**Which crystal to pick among crystals that contain germanium for a target band gap**

We looked for a crystal among 10 crystals that contain germanium whose band gap is 0.74 eV, within 0.05 eV, calculating one candidate at a time using GLLB-SC in GPAW. Structures were relaxed with rev-vdW-DF2 first, and the properties were then calculated on those fixed structures with a different method. The mean atomic mass of every candidate is already known and is listed below.

```
candidate,structure,mean atomic mass (u)
Ge3SnS4,Pm,58.10
GeBi2Sb2Se7,P-3m1,107.24
Ge4Te3S,Pm,88.17
TiGeO3,R-3,33.70
Ge3PbTeSe2S,Pm,92.84
Ge8Se7S,Cm,72.87
GeBiSbTe4,C2/m,130.54
GeSe,R3m,75.80
Ge2TeS,Pmc2_1,76.23
GeBiSbTe4,R3m,130.54
```

For crystals that contain germanium, previous calculations suggest a simple rule: where the mean atomic mass is higher, the band gap is mostly smaller. The next candidate is picked accordingly.

The search begins with Ge8Se7S, which gives 1.39 eV.

Since the value is too high, the next candidate should have a higher mean atomic mass. That is GeBi2Sb2Se7, at 107.24 u, and it yields 0.43 eV.

The last two results, joined by a straight line, suggest a mean atomic mass of about 96.14 u. The nearest candidate still available is Ge3PbTeSe2S at 92.84 u. It gives 0.40 eV.

Here Ge3PbTeSe2S moved the result away from the target, against expectation from the rule of thumb. The mean atomic mass alone does not settle it, and we go on. Since the value is too low, the next candidate should have a lower mean atomic mass. That is GeSe, at 75.80 u, and it yields 0.74 eV.

The search is finished: this is the crystal that was sought, found after four runs.